The maximum zone-centre phonon frequency without LO shift of CaMg2Sb2 (P-3m1) depends on the biaxial strain in the (0001) plane. We look for the biaxial strain in the (0001) plane at which it equals 240.1 cm⁻¹, within 0.5 cm⁻¹. All runs use PBEsol in VASP. Runs are possible only at the settings -1.5, -0.75, 0, +0.75 and +1.5 %.

The first run is at -1.5 %. It gives 251.2 cm⁻¹.

The first setting lies at the end of the range. Its value is too high. So the search continues on the one side that is left, with 0 %. This gives 244.2 cm⁻¹.

From the last two points, a straight line predicts the target at roughly +0.88 %. We choose +0.75 %, which is closest. The result is 242.2 cm⁻¹.

A linear estimate from the last two runs gives about +1.54 %. The nearest setting we can use is +1.5 %. There the value is 240.3 cm⁻¹.

That is close enough to 240.1 cm⁻¹. No further run is needed.